Task: among 12 crystals that contain carbon, find one with a mean nearest-neighbour distance of 2.27 Å (tolerance 0.02 Å). Method: SevenNet-0, in SevenNet 0.13.0, one candidate per run. The table gives the known mean atomic mass of each candidate.

| candidate | structure | mean atomic mass (u) |
|---|---|---|
| Si7SnC8 | R3m | 25.7 |
| SiC2N4 | Pn-3m | 15.4 |
| RbHgCO3F | P-6m2 | 52.2 |
| Zr3NbC4 | R-3m | 51.8 |
| Hf2NbCN2 | P-3m1 | 81.7 |
| Ti4TaCN4 | Imm2 | 44.0 |
| TaSiC2 | P-4m2 | 58.3 |
| Ga4C3 | R-3m | 45.0 |
| HfTa2CN2 | P3m1 | 96.7 |
| TiTaCN | P-6m2 | 63.7 |
| Ti4CN3 | Cmmm | 30.7 |
| HfSi5Ge2C4 | P3m1 | 42.7 |

Earlier results for crystals that contain carbon show that those with a higher mean atomic mass mostly have a larger mean nearest-neighbour distance. This guides the choice among the candidates.

First, Ti4CN3. Result: 2.13 Å. The result falls short of the target. Next: HfSi5Ge2C4, whose mean atomic mass is higher (42.7 u). Result: 1.99 Å. Against the rule of thumb, HfSi5Ge2C4 moved the result away from the target. Mean atomic mass alone does not decide, and the search goes on. Since the last result is too low, the next candidate has a higher mean atomic mass: TaSiC2, at 58.3 u, giving 1.96 Å. With TaSiC2, the result moved away from the target. The rule of thumb fails here, so mean atomic mass is not the only factor. The search continues. Since the last result is too low, the next candidate has a higher mean atomic mass: Hf2NbCN2, at 81.7 u, giving 2.27 Å. 2.27 Å for Hf2NbCN2 is within the tolerance. Search finished after four runs.